## Matching a target electron affinity among films with (110) faces

The aim is to find, among 9 films with (110) faces, one with an electron affinity of 2.5 eV, give or take 0.1 eV. Candidates are calculated one by one with HSE06@PBE in GPAW. The structures used here had been relaxed beforehand with a different method, PBE.

The table below shows each candidate's band gap, as found in earlier calculations.

```json
[
  {"candidate": "BaSrO2(110)", "crystal structure": "P4/mmm", "film": "13.6 Å", "band gap (eV)": 3.27},
  {"candidate": "GeSiC2(110)", "crystal structure": "I-42d", "film": "11.1 Å, H-capped", "band gap (eV)": 2.95},
  {"candidate": "Pb2TeS(110)", "crystal structure": "P4/mmm", "film": "9.5 Å", "band gap (eV)": 0.61},
  {"candidate": "Pb2SeS(110)", "crystal structure": "P4/mmm", "film": "12.2 Å", "band gap (eV)": 1.61},
  {"candidate": "Na2Se(110)", "crystal structure": "antifluorite", "film": "19.4 Å", "band gap (eV)": 2.75},
  {"candidate": "SiGe2Sn(110)", "crystal structure": "I-42d", "film": "8.3 Å, H-capped", "band gap (eV)": 1.58},
  {"candidate": "NbNO(110)", "crystal structure": "I4_1md", "film": "8.4 Å", "band gap (eV)": 3.12},
  {"candidate": "SiC(110)", "crystal structure": "zinc blende", "film": "13.9 Å, H-capped", "band gap (eV)": 2.61},
  {"candidate": "Si(110)", "crystal structure": "diamond", "film": "7.7 Å, H-capped", "band gap (eV)": 1.88}
]
```

Earlier results for films with (110) faces show that those with a larger band gap mostly have a smaller electron affinity, which helps guide the choice.

We start with Si(110). Its electron affinity comes out at 3.3 eV. That is too high, so a crystal with a larger band gap is next: SiC(110), whose band gap is 2.61 eV. It gives 3.1 eV. Too high, so the next pick has a larger band gap. That is BaSrO2(110), at 3.27 eV, and it comes out at 1.0 eV. Joining the last two results with a straight line suggests a band gap near 2.80 eV. Among those left, Na2Se(110) is nearest with 2.75 eV. It comes out at 2.5 eV. This crystal fits the target, and the search ends here.